This page records a search among 11 films with (11-20) faces that contain sulfur for an ionisation energy of 5.52 eV (tolerance 0.06 eV). Calculations were done one by one with r2SCAN in VASP. Structure relaxation was done earlier with PBEsol, and I kept those structures here. From earlier calculations I have the band gap for every candidate:

```
candidate          crystal structure                   film  band gap (eV)
AlTlSeS(11-20)                   R3m                  7.3 Å            1.5
Zn4TeS3(11-20)                  P3m1                  9.8 Å            2.2
Ge4SnTe4S(11-20)                 R3m                  8.4 Å            0.8
Ge3TeSeS(11-20)                 P3m1                  9.9 Å            0.6
CdHgSeS(11-20)                   R3m                  8.5 Å            1.4
Cd5SeS4(11-20)                   R3m                  6.2 Å            2.1
ZnHgS2(11-20)                      –  8 Å, S at the surface            1.8
Zn3Cd2SeS4(11-20)                R3m                  4.0 Å            2.8
Ga2CS(11-20)                     R3m                 10.5 Å            1.3
Mg5SeS4(11-20)                   R3m                  6.0 Å            3.5
GeSn2Te2S(11-20)                P3m1                  4.2 Å            1.2
```

Earlier results for films with (11-20) faces that contain sulfur show that those with a larger band gap mostly have a higher ionisation energy. I used this to guide the choice.

First candidate: Mg5SeS4(11-20), with 6.22 eV. That is too high, so next is a crystal with a smaller band gap: Zn4TeS3(11-20), with 2.2 eV. It gives 5.50 eV. That matches the target of 5.52 eV within the tolerance, so this crystal is the one, found after two runs.